### Which pressure puts the lattice parameter a of Ni3PdGe4 (Pm) where I want it

Question for this entry: at which pressure does the lattice parameter a of Ni3PdGe4 (Pm) come to 5.345 Å (within 0.006 Å)? I answer it with PBEsol runs in VASP. I can only run the calculations at 0, 5, 10 and 15 GPa.

First setting tried: 0 GPa. Result: 5.426 Å.

Result is too high. From physics, pressure usually shortens the lattice parameters. Next I ran 10 GPa, and it gave 5.342 Å. That meets the target: 10 GPa gives 5.342 Å, after two runs in total.